**A target formation energy among crystals that contain titanium**

This search looks for a crystal with a formation energy of -3.3140 eV/atom, within 0.1000 eV/atom, among 12 crystals that contain titanium. The formation energy is calculated with MACE-MPA-0 in MACE 0.3.16, one candidate at a time. Earlier calculations give the mean nearest-neighbour distance for every candidate. They are listed below.

```
candidate    structure  mean nearest-neighbour distance (Å)
TiPd              Pmma                                2.739
SrTiO3             R3m                                2.052
Ti2WC3          I4/mmm                                2.162
Ba3Ti4PbO12       I4mm                                2.066
Ba2SrTi3O9        Cmm2                                2.087
HfTiS4           P-4m2                                2.482
TiTaCu2Ag         I4mm                                2.709
Ti2TaAl6          C222                                2.722
TiCu2AgW          I4mm                                2.709
Ti5Al2C3          R-3m                                2.255
Ti2NbVN4          C2/m                                2.080
TiGe3O8           Imm2                                1.819
```

In earlier results for crystals that contain titanium, the mean nearest-neighbour distance and the formation energy mostly rise together. Candidates with a larger mean nearest-neighbour distance are therefore expected to have a higher formation energy. This guides the choice.

TiPd is calculated first. It gives -0.5490 eV/atom. This result is too high. The next candidate therefore has a smaller mean nearest-neighbour distance. It is SrTiO3, with a mean nearest-neighbour distance of 2.052 Å. Its result is -3.2976 eV/atom. This is the crystal the search was looking for. It was found after two runs.